For GaS (R-3m), the aim is an in-plane stress of 1.6 GPa, within 0.3 GPa, by adjusting the biaxial strain in the (0001) plane. Each run is calculated with LDA in the unnamed plane-wave code. Runs could be performed at -2.4, -1.2, +1.2 and +2.4 % and at no other settings.

A first calculation at -1.2 % gives -1.8 GPa.

The value so far is too low. Since more stretching needs more tensile stress, the next setting is +1.2 %, which gives 1.6 GPa.

The result meets the target of 1.6 GPa within the tolerance, so the search stops here.